## Finding a crystal with a chosen minimum optical phonon frequency among crystals of space group P4/mmm that contain gold

Among 10 crystals of space group P4/mmm that contain gold, we seek one whose minimum optical phonon frequency equals 66.76 cm⁻¹ within 2.00 cm⁻¹, evaluating the candidates one after another with PET-OMat-S in UPET. The candidates and their bulk moduli, known from earlier calculations, are listed below.

```
candidate  bulk modulus (GPa)
InCu2Au                 108.5
Al3AuRu2                166.3
CsNaAu2                  15.8
La2CuAu                  57.9
FeNiAu2                 148.3
CsRbAu2                  11.2
AuPd2Sn                 134.1
CsKAu2                   12.4
TiCu2Au                 135.5
In4AuPd                  56.2
```

For crystals of space group P4/mmm that contain gold, earlier results indicate that the minimum optical phonon frequency is mostly higher where the bulk modulus is higher, and the search made use of this.

The search starts with FeNiAu2, for which the minimum optical phonon frequency is 76.87 cm⁻¹.

Since the result lies above the target, we turn to a crystal with a lower bulk modulus, namely AuPd2Sn (134.1 GPa), which yields 73.96 cm⁻¹.

A straight line through the last two results puts the target at a bulk modulus of about 99.0 GPa. Of the remaining candidates, InCu2Au comes closest (108.5 GPa), and it gives 59.70 cm⁻¹.

The guiding rule, applied to the results gathered so far, narrows the bulk modulus of the wanted crystal to the range from 108.5 GPa to 134.1 GPa. None of the candidates left to try falls within it, so the screening stops short of its aim, the nearest value being the 59.70 cm⁻¹ found for InCu2Au.